# Target mean nearest-neighbour distance of Tc (hcp): search over the thickness of a film with (0001) faces

At which thickness of a film with (0001) faces does Tc (hcp) reach a mean nearest-neighbour distance of 2.54 Å, within 0.01 Å? This is answered with PBE calculations in Quantum ESPRESSO 7.5. Only the settings 4.4, 8.8, 13.2 and 17.6 Å are available for calculation.

A first calculation at 13.2 Å gives 2.61 Å.

Too high a value results. A second run at 4.4 Å is made to find the direction and gives 2.54 Å.

This result matches the target of 2.54 Å within the tolerance. The search ends here, after two runs.